The task is to find the pressure at which SiGe5 (I-4m2) has a maximum zone-centre phonon frequency without LO shift of 413 cm⁻¹, within 1 cm⁻¹. I use LDA calculations in CP2K for it. I can run the calculations at 0, 1.5, 3 and 4.5 GPa and at no other settings.

The first result, at 0 GPa, is 402 cm⁻¹. A value below the target came from the very first run, which used an extreme setting. Only the settings on the opposite side are left, and 1.5 GPa is tried next, giving 410 cm⁻¹. The last step goes the right way but not far enough, so I move on to 3 GPa. It gives 417 cm⁻¹. Although 413 cm⁻¹ falls between the results for the neighbouring settings 1.5 GPa and 3 GPa, neither of them comes within the tolerance, so the search ends without a match. Of the two, 1.5 GPa comes closest with 410 cm⁻¹, and interpolating linearly between them puts the target near 2.1 GPa.

I put all the runs described so far into the following table, in the order I made them.

```
pressure (GPa)	max. phonon at Γ, no LO shift (cm⁻¹)
0	402
1.5	410
3	417
```